In this example, the question is which of 10 crystals that contain indium has an effective electron mass of 0.558 mₑ, within 0.020 mₑ. We calculate the effective electron mass for one candidate at a time, using r2SCAN in VASP. The table below collects the minimum direct gap for all candidates, known from earlier calculations.

```
candidate,minimum direct gap (eV)
In6WO12 (R-3),2.73
In2Pb3O6 (I4/mmm),1.62
Li3InF6 (Fm-3m),5.89
AlIn7N8 (Pm),0.36
RbKLiInCl6 (F-43m),3.62
In5AsP4 (Cm),0.81
SrIn2Se4 (Cccm),2.30
AlInAs2 (I-42d),1.30
Al3Ga2InP6 (P31m),2.08
InSnPS6 (R3),1.15
```

What do earlier results for crystals that contain indium tell us? Mostly, a larger minimum direct gap goes together with a larger effective electron mass, and we will let this guide the choice. As a first try, InSnPS6 gives 0.198 mₑ. That falls short, so the next candidate is RbKLiInCl6, with a larger minimum direct gap of 3.62 eV. Its result is 0.547 mₑ. Here we have found the crystal we wanted, after two runs.